Biaxial strain in the (10-10) plane as a control on the density of HfMoN2 (P-6m2)

At which biaxial strain in the (10-10) plane would the density of HfMoN2 (P-6m2) come to 11.57 g/cm³, within 0.01 g/cm³? We answered this with r2SCAN runs in VASP 6.6.1. The search was limited to the settings for which runs were possible, namely -2.25, -1.5, -0.75 and 0 %.

A first run at 0 % gave 11.38 g/cm³. The value was too low. Since stretching a crystal usually lowers its density, the next run used -1.5 %, which gave 11.51 g/cm³.

A straight line through the last two runs reached the target at about -2.19 %. The nearest available setting was -2.25 %, which gave 11.57 g/cm³. That result lay close enough to the target of 11.57 g/cm³, so no further runs were made.

The runs described above are summarised below in chronological order.

```
strain (%)  density (g/cm³)
0                     11.38
-1.5                  11.51
-2.25                 11.57
```